This memo tracks a search through 13 films that contain niobium for a surface energy of 2.7 J/m², within 0.1 J/m². Each candidate is run separately with SevenNet-0 in SevenNet 0.13.0.

Here is the mean nearest-neighbour distance of each candidate, taken from earlier calculations:

```
candidate       crystal structure    film  mean nearest-neighbour distance (Å)
TiNbO4(010)                  Cmmm  13.5 Å                               1.9615
NbP(110)                   I4_1md   8.3 Å                               2.4654
TaNbP2(010)                  Pmm2   5.0 Å                               2.4926
NbRuO4(100)                  Cmmm   6.5 Å                               1.8957
TaNb2Ru9(0001)              P-3m1   6.7 Å                               2.6876
ZrNbC2(11-20)                R-3m   4.8 Å                               2.2091
TaNb(010)                    Cmmm   4.6 Å                               2.6856
TaNbAsP(100)                 Imm2   5.0 Å                               2.5087
TaNbC2(11-20)               P-6m2   6.0 Å                               2.1457
NbVCN(11-20)                 P3m1   8.7 Å                               2.0236
Ti2Nb3CN4(010)               Immm   6.5 Å                               2.1130
NbMo(100)                    Cmmm   9.6 Å                               2.7165
NbVS4(100)                   Cmmm   8.2 Å                               2.3184
```

Among films that contain niobium, those with a larger mean nearest-neighbour distance mostly have a higher surface energy as well, judging by earlier results. That shapes which candidate we try. Starting with TaNbP2(010), we get a surface energy of 2.1 J/m². That is too low, so we move to a crystal with a larger mean nearest-neighbour distance: TaNb2Ru9(0001), at 2.6876 Å. It gives 2.2 J/m². Since the value is too low, we try NbMo(100), which has a larger mean nearest-neighbour distance of 2.7165 Å. Result: 2.7 J/m². So this is the one, and the search ends here.